Using UPET 0.3.1 with PET-OMat-S+D3(BJ), I looked for the pressure at which the density of ZnAlGaSe4 (I-4) came to 4.839 g/cm³, allowing a deviation of 0.010 g/cm³. Only the settings 0, 0.5, 1 and 2 GPa were available for runs, so I could not check anything in between.

The first run, at 1 GPa, gave 4.899 g/cm³. Since pressure raises the density and the current value was too high, the next run went to 0.5 GPa. That run gave 4.846 g/cm³. That was within the tolerance of the target, so the search stopped there.